# Screening crystals that contain arsenic for a target longitudinal speed of sound

Calculations with r2SCAN in the unnamed plane-wave code, done for one candidate at a time, are used to find which of 14 crystals that contain arsenic has a longitudinal speed of sound of 7.11 km/s, within 0.20 km/s.

Already available for all candidates is the mean atomic mass, listed here.

| candidate | mean atomic mass (u) |
|---|---|
| Ga3As2P (I-4m2) | 65 |
| Ga4SbAsP2 (Cm) | 67 |
| Al3SbAs2 (P3m1) | 59 |
| Al6AsN5 (P31m) | 26 |
| Ga3BiAs2 (I-4m2) | 95 |
| Ta2AsP (P-6m2) | 117 |
| In2AsP (R-3m) | 84 |
| InAs (Immm) | 95 |
| Ga6Sb3As2P (P3m1) | 80 |
| AlGaInAs3 (Cm) | 73 |
| Al2In2As3P (Pm) | 67 |
| Al2GaAs2P (P3m1) | 51 |
| B4SbAsP2 (Cm) | 38 |
| Nb2AsP (P-6m2) | 73 |

Since earlier results for crystals that contain arsenic show a lower longitudinal speed of sound mostly where the mean atomic mass is higher, the candidates are chosen with this in mind.

The first candidate is Ga4SbAsP2, with a longitudinal speed of sound of 5.27 km/s. The next candidate, B4SbAsP2, has a lower mean atomic mass (38 u), as the last result was too low. It gives 8.34 km/s. Linear estimate from the last two results: a mean atomic mass of about 50 u. Nearest among those left is Al2GaAs2P with 51 u. Its result is 6.13 km/s. Search outcome: the results so far and the rule guiding the search indicate that the wanted crystal should have a mean atomic mass between 38 u and 51 u. None of the untried candidates falls in that range. The closest value found was that of Al2GaAs2P, at 6.13 km/s, after three runs.